**Screening crystals of space group Pn-3m for a target longitudinal speed of sound**

Using PET-OMAD-S in UPET, I calculate the longitudinal speed of sound of 11 crystals of space group Pn-3m one at a time until one reaches 2.869 km/s within 0.070 km/s. The candidates and their known mean atomic mass are as follows.

```
candidate  mean atomic mass (u)
NaLi3Te2                  49.84
Cu2O                      47.70
KNa3O2                    23.34
Na3LiTe2                  55.19
Ga3CdPt2                 118.62
GaCd3Pt2                 132.85
Ni2SiGe3                  60.56
NaLi3S2                   17.99
Al3GaAu2                  90.77
Au2Se                    157.64
Ca3MgGe2                  48.30
```

In earlier results for crystals of space group Pn-3m, the longitudinal speed of sound mostly went down when the mean atomic mass went up. This guides the search.

1. For KNa3O2, the first candidate, the longitudinal speed of sound comes out as 4.853 km/s.
2. Too high, so I move to a higher mean atomic mass and pick Ga3CdPt2 (118.62 u). The result is 3.578 km/s.
3. The result is above the target. Next is Au2Se, with a higher mean atomic mass of 157.64 u, which gives 2.904 km/s.

That matches the target of 2.869 km/s within the tolerance, and I stop after three runs.